Search among crystals that contain tellurium for a target effective hole mass

We search 9 crystals that contain tellurium for an effective hole mass of 0.668 mₑ, within 0.020 mₑ. Each candidate is calculated in turn with PBE in the unnamed code. For each candidate, the band gap from earlier calculations is shown in the table.

```
candidate           band gap (eV)
Ge2Pb2TeSe3 (Cm)             0.37
Zn6TeSe5 (P3m1)              0.38
Sb2Te2S (P2_1/m)             0.40
Cd5TeSe3S (Imm2)             0.40
Zr4Te3SO4 (R3)               1.37
CdPbTe2 (P-4m2)              0.56
Zn6Be4Te6SeS3 (Pm)           0.53
Zn6Te3SeS2 (P31m)            0.32
Cs6TeSF2 (Fm-3m)             1.87
```

Among crystals that contain tellurium, earlier results link a larger band gap to a larger effective hole mass in most cases. We use this to choose.

Zn6TeSe5 is calculated first. The effective hole mass is 0.268 mₑ. The result falls short of the target. We move to Zr4Te3SO4, with a larger band gap of 1.37 eV, and get 0.578 mₑ. Too low. Next is Cs6TeSF2, whose band gap is larger at 1.87 eV. The result is 1.059 mₑ. The search ends without a match. Based on the results so far and the search rule, the wanted crystal should have a band gap between 1.37 eV and 1.87 eV. No untried candidate falls in that range. The closest result was for Zr4Te3SO4, at 0.578 mₑ.